**Search among crystals that contain niobium for a given longitudinal speed of sound**

Which of 8 crystals that contain niobium has a longitudinal speed of sound of 4.75 km/s, within 0.10 km/s? This was determined by calculating the longitudinal speed of sound of one candidate at a time in MACE 0.3.16 with MACE-MPA-0.

Already known for each candidate is the mean atomic mass, as listed here:

| candidate | structure | mean atomic mass (u) |
|---|---|---|
| ZrNbCN | P4/nmm | 52.54 |
| TaNbVC3 | I4mm | 60.14 |
| HfNb3O8 | Immm | 48.77 |
| Nb2VCN2 | P-6m2 | 46.13 |
| Nb4WSi | P4/mcc | 97.26 |
| Nb2NiIrSi2 | R-3m | 82.15 |
| Ti2TaNbO8 | Pmmm | 41.47 |
| Ba4Hf3NbO12 | Im-3m | 68.48 |

For crystals that contain niobium, earlier results show that a higher mean atomic mass mostly goes with a lower longitudinal speed of sound. This was used to guide the choice.

1. A first calculation for Ti2TaNbO8 yields 7.13 km/s.
2. As the result is above the target, Nb2NiIrSi2 was chosen next for its higher mean atomic mass (82.15 u). This gives 4.77 km/s.

With the target of 4.75 km/s matched within tolerance, the search ends at this crystal after two runs.